At which strain along [010] under uniaxial stress does RuSbS (P2_1/c) reach a density of 7.78 g/cm³, within 0.01 g/cm³? Runs with PBEsol in VASP answer this. The available settings are -0.75, 0, +0.75 and +1.5 %, and no others can be run.

The first calculation, at 0 %, returns 7.82 g/cm³.

As stretching a crystal usually lowers its density, a value that is too high calls for a step toward +0.75 %. That run gives 7.78 g/cm³.

This result is close enough to 7.78 g/cm³, and the search ends.